**On the choice of biaxial strain in the (001) plane that gives LaCd2Ru2B (P4/mmm) a desired density**

We ask what biaxial strain in the (001) plane brings the density of LaCd2Ru2B (P4/mmm) to 8.589 g/cm³, allowing a deviation of 0.030 g/cm³. The answer is sought through calculations with PET-MAD-S 1.6 in UPET. At our disposal are runs at the settings 0, +1.5, +3 and +4.5 % and at no others, and it is within this set that the answer has to be found.

A first calculation at 0 % yields 8.776 g/cm³. It is known that stretching a crystal usually lowers its density. With the current value too high, this fixes the side on which the search must continue, and the run with +1.5 % returned 8.638 g/cm³. Since the last step moved towards the target without reaching it, the setting is carried on to +4.5 %, which yields 8.360 g/cm³. The target is now bounded by the results at +1.5 % and +4.5 %. A run at +3 %, which lies between the two, gives 8.502 g/cm³. Between +1.5 % and +3 % there is no further setting to try, and neither of them brings the result within the tolerance of the target. The closest approach is that of +1.5 %, which gives 8.638 g/cm³. If the result varied linearly between the two, it would reach 8.589 g/cm³ at about +2.0 %.

The table below summarises the full sequence of runs just described, from the first to the last.

```
strain (%)  density (g/cm³)
0                     8.776
1.5                   8.638
4.5                   8.360
3                     8.502
```